## Which biaxial strain in the (0001) plane gives Ga2SeS (P3m1) the wanted density

The task was to set the biaxial strain in the (0001) plane so that Ga2SeS (P3m1) had a density of 4.592 g/cm³, within 0.020 g/cm³. Calculations with PBE+D3(BJ) in GPAW answered it. Runs were possible only at -4.5, -3, -1.5 and 0 %.

The search began at 0 %, which gave 4.487 g/cm³. Stretching a crystal usually lowers its density. The value so far was too low, so this fixed the side to search. We ran −1.5 % and obtained 4.587 g/cm³. That fell within the tolerance. No further run was needed.